For MnFeNi6 (P4/mmm), the biaxial strain in the (100) plane is varied until the volume per atom equals 11.365 Å³ within 0.007 Å³. All runs use MEAM in LAMMPS. No settings other than 0, +0.5, +1 and +1.5 % are available for runs.

At +0.5 %, the first result is 11.314 Å³.

The value so far is too low. Since stretching a crystal usually gives it more volume, +1.5 % was run next. It gave 11.413 Å³.

A straight line through the last two runs reaches the target at about +1.02 %. The nearest available setting, +1 %, gives 11.364 Å³.

This is close enough to the target. The search was completed in three runs.